Step by step: choosing the strain along [001] under uniaxial stress for a wanted mean nearest-neighbour distance in Ti3NbSi2Ge2 (Pmmm)

In this example we wanted to know at which strain along [001] under uniaxial stress the mean nearest-neighbour distance of Ti3NbSi2Ge2 (Pmmm) reached 2.5819 Å, within 0.0010 Å. We answered this with PET-OMAD-S calculations in UPET. We could only run calculations at -2, -1, 0, +1 and +2 %, so we limited the search to these settings.

We began with a run at +2 %, which gave 2.6061 Å. At this point the value was too high. We knew that stretching a crystal usually moves its atoms apart, so we chose 0 % as the next setting, on the side that this pointed to. It gave 2.5906 Å. We drew a straight line through the last two results. It crossed the target at about -1.1 %, so we ran the nearest available setting, -1 %, and got 2.5837 Å. That step was in the right direction but too short, so we continued to -2 %. It gave 2.5786 Å. Neither -2 % nor -1 % gave a result within the tolerance, although the target of 2.5819 Å fell between them, and no setting lay between these two. The best we could do was -1 %, at 2.5837 Å. Drawing a straight line between the two results, we estimated that the target would be reached at about -1.4 %.